We go through 9 crystals that contain silicon one at a time, computing the minimum direct gap with PBEsol in VASP, until one lands within 0.100 eV of 1.704 eV. The table lists the mean nearest-neighbour distance of every candidate, taken from earlier calculations.

| candidate | structure | mean nearest-neighbour distance (Å) |
|---|---|---|
| HfSiSn2O8 | Cmmm | 1.9150 |
| SiGe | Pnnm | 2.3655 |
| SiGeO4 | F-43m | 1.6284 |
| Li4Cd2SiGeO8 | Pm | 1.8261 |
| Si3Ge4 | R3m | 2.3950 |
| Si2GeSnO8 | P-1 | 1.8102 |
| Hf3SiO8 | Pmm2 | 1.8970 |
| SiSnSe4 | C2 | 2.3538 |
| TaInSi2O8 | I-4m2 | 1.7120 |

Among crystals that contain silicon, a larger mean nearest-neighbour distance mostly goes with a smaller minimum direct gap, according to earlier results. The search uses this to pick candidates.

We start with Li4Cd2SiGeO8 and get 2.861 eV.

Too high. We pick Hf3SiO8 with a larger mean nearest-neighbour distance of 1.8970 Å and obtain 2.702 eV.

A straight line through the last two results puts the target at a mean nearest-neighbour distance of about 2.3420 Å. Of the candidates left, SiSnSe4 comes nearest (2.3538 Å) and gives 0.951 eV.

Below target, so a smaller mean nearest-neighbour distance is next: HfSiSn2O8 (1.9150 Å) gives 2.172 eV.

The search stops here after four runs. The results so far and the search rule put the wanted mean nearest-neighbour distance between 1.9150 Å and 2.3538 Å, but none of the untried candidates falls in that range. The closest result is 2.172 eV for HfSiSn2O8.